# A hunt through crystals that contain sulfur for a given band gap

Among 14 crystals that contain sulfur, we seek one whose band gap is 0.472 eV, within 0.080 eV. Calculations with r2SCAN in VASP 6.6.1 check the candidates one at a time.

Past calculations have worked out the formation energy for each of these crystals. The table below collects them.

| candidate | structure | formation energy (eV/atom) |
|---|---|---|
| Na2Bi2SO3 | Imm2 | -1.225 |
| Cd6Te3Se2S | C2/m | -0.498 |
| Cd4Se3S | P3m1 | -0.758 |
| NaYbS2 | R-3m | -2.173 |
| Cd4SeS3 | Pm | -0.782 |
| MgCd2S3 | Pmn2_1 | -1.080 |
| SnPb4Se2S3 | I4/mmm | -0.608 |
| In2TeS | Ima2 | -0.457 |
| Zn2SeS | R3m | -0.902 |
| Hf3SnS8 | P2 | -1.369 |
| HgS | R3m | -0.193 |
| KTa2AgS6 | Cmmm | -0.861 |
| CuAgHgGeS4 | Ama2 | -0.229 |
| MgGeSnS3 | P3m1 | -0.682 |

Earlier results give a useful hint, at least for crystals that contain sulfur. The formation energies and band gaps mostly move in opposite directions. So a candidate with a higher formation energy likely has a smaller band gap. For In2TeS, the first candidate, the band gap is 0.183 eV. That is too low. So the next crystal should have a lower formation energy. We pick SnPb4Se2S3, with -0.608 eV/atom. It gives 0.361 eV. Fitting a straight line to the last two results gives a formation energy of about -0.702 eV/atom. So MgGeSnS3 is next, at -0.682 eV/atom. Its result is 0.423 eV. So the search has found its crystal. It took three runs.